### Pressure required for a target lattice parameter c in CF4 (C2/c)

For CF4 (C2/c), the pressure is sought at which the lattice parameter c equals 7.65 Å to within 0.04 Å. The runs are done with r2SCAN+D4 in the unnamed code. Runs are available only at 0, 1, 2, 3 and 4 GPa.

The search starts at 0 GPa, which gives 8.26 Å. So far the value was too high. The next setting, 2 GPa, lies on the side indicated by the fact that pressure usually shortens the lattice parameters. Its result was 7.77 Å. Still short of the target after a step in the right direction, the search moves on to 3 GPa: 7.64 Å. This is within the tolerance. The search ends after three runs. Exactly 7.65 Å would follow at about 2.92 GPa, by interpolation between the runs.